The aim is to determine at which biaxial strain in its plane the ionisation energy of BN (single layer) reaches 5.86 eV, within 0.01 eV. This is addressed with calculations at the PBE level in ABINIT 10.8.3. Calculations are available only at -1, 0, +1 and +2 %.

At 0 %, the starting point, the calculation gives 5.82 eV. The value lies below the target, but with only one point the direction in which to proceed is undetermined. A run at −1 % gives 5.78 eV.

On a linear estimate from the last two points, the target would be met at about +1.0 %. A run at +1 %, the nearest setting available, gives 5.86 eV. This is within the tolerance of the target, and the search ends here.